The question is which share of As replaced by Sb brings the volume per atom of GaAs (wurtzite) to 22.5 Å³ within 0.3 Å³. I calculate this with PBEsol in the unnamed code. Runs were possible only at 0, 25, 50, 75 and 100 %, so the answer is limited to these settings.

The first run, at 75 %, gives 27.0 Å³. Too high so far. Since a single run does not fix the direction, I run at 50 % as well and get 25.5 Å³. I move further in the same direction to 25 %, since the last step was not enough. This gives 24.1 Å³. The last step helped but not enough, so I go on to 0 %, which gives 22.6 Å³. This result is within the tolerance, which ends the search after four runs.